Which of 12 films with (110) faces has an ionisation energy of 5.4 eV, within 0.1 eV? To answer this, the ionisation energy is calculated for one candidate at a time with PBE in Quantum ESPRESSO 7.5. Each candidate's band gap, from earlier calculations, appears in the table below.

```
candidate,crystal structure,film,band gap (eV)
SnC(110),zinc blende,"9.0 Å, H-capped",1.765
SiS2(110),I-42d,10.0 Å,2.454
CdS(110),zinc blende,4.1 Å,2.064
Al2InN3(110),Cmc2_1,9.8 Å,1.572
Cs2LiCl3(110),Cmcm,12.6 Å,4.342
BP(110),zinc blende,11.3 Å,0.253
CaO(110),rock salt,5.1 Å,1.369
CaSeO3(110),Pnma,7.8 Å,4.094
NbP(110),I4_1md,8.3 Å,0.000
V2Cd2O7(110),C2/m,16.6 Å,2.535
LiInTe2(110),I-42d,6.9 Å,1.654
RbAu(110),CsCl type,17.8 Å,0.730
```

Previous results show a trend within films with (110) faces: a larger band gap mostly goes with a higher ionisation energy. The search uses this to choose.

As a starting point, CaO(110) is calculated, giving an ionisation energy of 3.3 eV. Since the result falls short of the target, the next candidate is CaSeO3(110), with a larger band gap of 4.094 eV. Its result is 6.1 eV. This is too high, so a crystal with a smaller band gap comes next: SiS2(110), whose band gap is 2.454 eV. It gives 6.8 eV. Contrary to the rule of thumb, SiS2(110) gives a value further from the target, which shows that the band gap is not the only factor. Further candidates are calculated. Since the result exceeds the target, the next candidate is Al2InN3(110), with a smaller band gap of 1.572 eV. Its result is 5.4 eV. Al2InN3(110) meets the target with 5.4 eV, after four runs.